Adjusting biaxial strain in the (010) plane to reach a chosen density in GeSnO4 (Pmn2_1)

The question was at which biaxial strain in the (010) plane the density of GeSnO4 (Pmn2_1) came to 6.267 g/cm³, within 0.008 g/cm³. This was answered by PET-OMat-S calculations in UPET. Only the settings -1, 0, +1 and +2 % were available for runs.

Started at 0 %. Result: 6.329 g/cm³.

Result too high. Because stretching a crystal usually lowers its density, the search moved to +2 %, which returned 6.220 g/cm³.

The last two results, joined by a straight line, put the target near +1.1 %. The next run was at +1 %, the closest available, and gave 6.270 g/cm³.

The result lay within the tolerance, so the search stopped there.